Calculations with OFR2 in VASP 6.6.1 are used to identify which of 14 crystals that contain tantalum has a volume per atom of 18.48 Å³, to within 0.30 Å³. They are done one candidate at a time. The mean atomic mass is already known for each candidate and is listed below.

| candidate | mean atomic mass (u) |
|---|---|
| Ba2TaAsO6 (Fm-3m) | 62.7 |
| Hf2TiTaN2 (Amm2) | 102.3 |
| Ta5Nb (R-3m) | 166.3 |
| Ta2Al3 (I4/mmm) | 88.6 |
| TaAl3 (I4/mmm) | 65.5 |
| Ta2Cu3 (I4/mmm) | 110.5 |
| TaP (I4_1md) | 106.0 |
| Hf2TaN (Cmmm) | 138.0 |
| TaNb5 (F-43m) | 107.6 |
| Ta2Ag3 (I4/mmm) | 137.1 |
| Ba2TaAlO6 (Fm-3m) | 57.9 |
| LiTa2AgO6 (R3) | 57.3 |
| TaN (rock salt) | 97.5 |
| Ta2WMo (Heusler) | 160.4 |

Since earlier results for crystals that contain tantalum show that a higher mean atomic mass mostly comes with a larger volume per atom, the candidates are chosen with this in mind.

The first candidate is Ba2TaAsO6, and its volume per atom comes out as 14.12 Å³.

The value is below the target, which points to a higher mean atomic mass. Accordingly, Hf2TaN (mean atomic mass 138.0 u) is calculated and gives 15.92 Å³.

The result falls short of the target. The next candidate therefore has a higher mean atomic mass: Ta5Nb (166.3 u), which gives 18.31 Å³.

With this value the target of 18.48 Å³ is met within the tolerance, and this crystal is taken as the one sought.